## Finding the biaxial strain in its plane that sets the mean nearest-neighbour distance of WMoSe4 (single layer)

For WMoSe4 (single layer), the biaxial strain in its plane is adjusted until the mean nearest-neighbour distance comes to 2.524 Å, within 0.001 Å. The mean nearest-neighbour distance is calculated with PBEsol in Quantum ESPRESSO. Runs are available only at -0.5, 0, +0.5 and +1 %.

At 0 %, the first run gives 2.517 Å.

The last result was too low. The next setting was chosen on the side indicated by a known effect. That effect is that stretching a crystal usually moves its atoms apart. With +1 %, the value is 2.524 Å.

This value lies close enough to the target of 2.524 Å. The search is complete.